Among crystals of space group P-31m, one with the right density

One by one, 12 crystals of space group P-31m can be calculated with r2SCAN in the unnamed plane-wave code. The question is which of them has a density of 7.1 g/cm³, within 0.4 g/cm³.

The following table lists the known mean atomic mass of each candidate.

```
candidate  mean atomic mass (u)
W2N                      127.23
ZrW5N6                    91.21
CoAs2O6                   33.86
Li2NbF6                   24.53
TiW5N6                    87.59
BaRu2O6                   48.38
SrAs2O6                   37.05
HfW5N6                    98.48
BaNb2O6                   46.57
ZrGe2O6                   36.94
Nb6CN2                    66.38
SrTa2O6                   60.61
```

Among crystals of space group P-31m, a higher mean atomic mass has mostly gone with a higher density in earlier results, and the search uses this to pick candidates.

First up is TiW5N6, which gives 14.6 g/cm³. The value is above the target, so the next choice is SrAs2O6, with a lower mean atomic mass of 37.05 u, and it gives 4.9 g/cm³. A linear estimate from the last two results points to a mean atomic mass near 48.51 u. The closest remaining candidate is BaRu2O6, with 48.38 u, and its result is 5.4 g/cm³. The result is too low. Aiming higher, we pick a candidate with a higher mean atomic mass, namely SrTa2O6 with 60.61 u, and obtain 7.0 g/cm³. This is the crystal the search was looking for, found after four runs.